This search targets a band gap of 1.31 eV (within 0.08 eV) among 11 crystals that contain gallium. I calculate candidates one by one with RPBE in Elk 10.4.9. All structures were relaxed with PBE prior to the calculations reported here. For guidance, the table below gives the known mean atomic mass of each candidate.

| candidate | structure | mean atomic mass (u) |
|---|---|---|
| GaInAs2 | P3m1 | 83.60 |
| Ga4AsP3 | P-43m | 55.84 |
| Ga2InP3 | P3m1 | 57.86 |
| ScGaN2 | P-4m2 | 35.67 |
| Ga4As3P | P-43m | 66.83 |
| GaAlN2 | P-4m2 | 31.18 |
| GaAgTeSe | P4/mmm | 96.04 |
| GaAs | zinc blende | 72.32 |
| NbGaCo2 | P4/mmm | 70.12 |
| GaInAs2 | P-4m2 | 83.60 |
| AlGaBi2 | P-4m2 | 128.67 |

For crystals that contain gallium, earlier results indicate that the band gap is mostly smaller where the mean atomic mass is higher. This guides my choice.

For the first candidate, ScGaN2, the calculation gives 1.89 eV.

With the result above the target, I move to Ga4AsP3, whose mean atomic mass of 55.84 u is higher. The calculation gives 1.28 eV.

I therefore take this crystal as the one I was looking for, since its result meets the target within the tolerance. In total I made two runs.